Among 11 crystals that contain manganese, we look for one whose transverse speed of sound equals 3.79 km/s, within 0.05 km/s, calculating one candidate after another with MACE-MPA-0 in MACE. For each candidate, earlier calculations supply the mean nearest-neighbour distance, shown in the table that follows.

```
candidate	mean nearest-neighbour distance (Å)
MnFeNi6 (Pmm2)	2.4898
Sr2ScMnO5F (Pmmm)	2.1160
Mn3Fe3SbP2 (P-6)	2.3399
MnAl2Ni3 (I4/mmm)	2.5013
HfMn (CsCl type)	2.7471
Mn6AlGaC2 (Fm-3m)	2.0859
MnNi6Pd5 (P4/mmm)	2.5945
MnFe2Ni3 (P2/m)	2.5197
Mn2GaCo4Si (R-3m)	2.4073
MnCo6Pt (Fm-3m)	2.5594
MnPtAs (P4_2/mmc)	2.6242
```

Among crystals that contain manganese, a larger mean nearest-neighbour distance mostly goes with a lower transverse speed of sound, according to earlier results. The search uses this to choose among the candidates. The search begins with Mn3Fe3SbP2. Its transverse speed of sound comes out at 2.57 km/s. The result lies below the target. We move to a smaller mean nearest-neighbour distance and take Mn6AlGaC2 (2.0859 Å), which yields 3.82 km/s. The search therefore ends with this crystal as the one sought.